**Finding the right biaxial strain in the (001) plane for a chosen density in AlGa4InAs6 (Cm)**

At which biaxial strain in the (001) plane does the density of AlGa4InAs6 (Cm) reach 4.731 g/cm³, within 0.010 g/cm³? Calculations with MACE-MPA-0 in MACE can answer this. Runs were possible at a fixed set of settings only. These were 0, +1.2, +2.4 and +3.6 %.

The search begins at +1.2 %, with a result of 4.814 g/cm³. The search tries +2.4 % next and gets 4.732 g/cm³. The reason for this choice is simple. The value was too high, and stretching a crystal usually lowers its density. The target is reached, and the search ends after two runs.